### Finding the share of Te replaced by Se that gives Bi2Sb4Te9 (single layer) the electron affinity we want

The question was at which share of Te replaced by Se the electron affinity of Bi2Sb4Te9 (single layer) reaches 4.49 eV, within 0.03 eV. I answered it with PBE calculations in PySCF. All structures had been relaxed beforehand with r2SCAN. Keep in mind that the calculations can only be done at 0, 33.3, 88.9 and 100 %.

The first run, at 0 %, gave 4.44 eV. After the first result came back too low at an end of the range, the search could only go one way. 88.9 % was next in line and returned 4.93 eV. The target lies between the results at 0 % and 88.9 %, so I tried 33.3 %, which lies between them. It gave 4.59 eV. Neither of the adjacent settings 0 % and 33.3 % gets within the tolerance, although 4.49 eV lies between what they give. The best of them is 0 %, with 4.44 eV. By linear interpolation the target would be reached at about 11 %, which is not one of the available settings.

Below is a table of all the runs described above, in the order I made them.

<table>
<tr><th>share replaced (%)</th><th>electron affinity (eV)</th></tr>
<tr><td>0</td><td>4.44</td></tr>
<tr><td>88.9</td><td>4.93</td></tr>
<tr><td>33.3</td><td>4.59</td></tr>
</table>